Candidates: 11 crystals of space group P3m1. Wanted: a minimum direct gap of 2.25 eV, allowing 0.08 eV. Each is calculated in turn with LDA in Quantum ESPRESSO 7.5. Before these runs the structures were relaxed with a different method, PBEsol.

Each candidate's mean atomic mass, known beforehand, is listed below.

| candidate | mean atomic mass (u) |
|---|---|
| Al2BAs3 | 48 |
| Al2InB3N6 | 24 |
| MgCdS2 | 50 |
| Al2BP3 | 26 |
| ScGaN2 | 36 |
| ScBiO3 | 60 |
| Al2BN3 | 18 |
| BaTiSe3 | 84 |
| Al2SbAs | 63 |
| Cd2SeS | 84 |
| Al2GaSb3 | 81 |

Earlier results for crystals of space group P3m1 show that those with a higher mean atomic mass mostly have a smaller minimum direct gap. Used this to choose the next candidate.

Run 1: Al2BAs3, with a minimum direct gap of 0.38 eV.

The value is too low, so the next pick has a lower mean atomic mass. Al2BN3, with 18 u, gives 4.00 eV.

A straight line through the last two results puts the target at a mean atomic mass of about 33 u. Nearest of those left is ScGaN2, at 36 u, and it gives 2.31 eV.

Match found: this is the crystal that was looked for. Search closed.